Using PBE+D3(BJ) in GPAW, we search for the strain along [11-20] under uniaxial stress at which the minimum direct gap of MoSeS (R3m) equals 1.56 eV within 0.01 eV. Only the settings -2, -1, 0, +1 and +2 % are available for runs.

The first result, at 0 %, is 1.65 eV. The value is too high. With one run the direction is unknown, so we try +2 %, which gives 1.56 eV. This is within tolerance of the target, so the search ends.